Calculations with PET-OMAD-S in UPET are run on one candidate at a time to find which of 13 crystals of three elements has an elastic constant C33 of 206 GPa, within 10 GPa. Earlier calculations give the following mean nearest-neighbour distance for each candidate.

| candidate | mean nearest-neighbour distance (Å) |
|---|---|
| CaAl2Si2 (P-3m1) | 2.5995 |
| Si3Ge3Sn2 (P3m1) | 2.4731 |
| ZnSiN2 (P-6m2) | 1.9222 |
| PbSnS2 (R-3m) | 2.8922 |
| NaNbO2 (P6_3/mmc) | 2.1867 |
| Ca2PCl (R-3m) | 2.8472 |
| ZnGeN2 (R-3m) | 2.0770 |
| Pb5SeS4 (I4/mmm) | 2.9442 |
| KInBr2 (P-3m1) | 3.2673 |
| LiPN2 (I-42d) | 1.7561 |
| ZrMoTe8 (P422) | 2.8479 |
| CsAu3Se2 (P-3m1) | 2.6525 |
| MgHgS2 (P3m1) | 2.4753 |

Among crystals of three elements, a larger mean nearest-neighbour distance has mostly gone with a lower elastic constant C33 in earlier results. The choice follows this. First comes ZrMoTe8. Its elastic constant C33 is 83 GPa. Below target. Next is Si3Ge3Sn2, whose mean nearest-neighbour distance is smaller, at 2.4731 Å. It returns 126 GPa. By a linear estimate, the target corresponds to a mean nearest-neighbour distance of about 1.7758 Å. Of the remaining candidates, LiPN2 is closest at 1.7561 Å. Its result is 208 GPa. The result is close enough to the target, and the search among crystals stops here.